How to pick, from crystals that contain rhenium, a crystal with a chosen formation energy

Which of 12 crystals that contain rhenium has a formation energy of -0.390 eV/atom, within 0.020 eV/atom? We calculate the formation energy with rev-vdW-DF2 in VASP, one candidate at a time.

For every candidate, the mean atomic mass is already known. The table lists it.

```
candidate   structure  mean atomic mass (u)
VReW2S8          Imm2                 71.78
ReW2MoTe8        Pmm2                139.22
Re2WS6          P-6m2                 83.18
ReMoTe2S2      Pmn2_1                100.25
Ta2NbReTe8       P3m1                138.48
NbReTe2Se2       P2/m                115.38
VReTe2S2        P-6m2                 92.75
Re4TeSe5S2       P3m1                110.95
ReMoSn2S8        Pmm2                 64.67
ReWTe2S2       Pmn2_1                114.89
TiReMo2Te8       Pmm2                120.56
ReMoTeSe3        P3m1                107.78
```

Earlier results tell us something helpful about crystals that contain rhenium: those with a higher mean atomic mass mostly have a higher formation energy. We let this guide the search.

Our first calculation is for ReMoTeSe3, with a result of -0.260 eV/atom.

Too high. The next candidate should have a lower mean atomic mass, so we take ReMoTe2S2, at 100.25 u, and get -0.391 eV/atom.

This is within the tolerance of the target, so this crystal is the one we were looking for.